## Density of Ti2MoN3 (P-3m1) tuned by pressure

Calculations with WC in SIESTA were used to find the pressure that brought the density of Ti2MoN3 (P-3m1) to 6.79 g/cm³, within 0.01 g/cm³. We could run the calculations at 0, 1.5, 3 and 4.5 GPa, and at no other settings.

Run 1 was made at 0 GPa and gave 6.76 g/cm³.

So far the result was too low. It is known that pressure raises the density. On that basis 1.5 GPa was chosen next. It gave 6.79 g/cm³.

This result was close enough to the target of 6.79 g/cm³, within the tolerance, and the search was finished.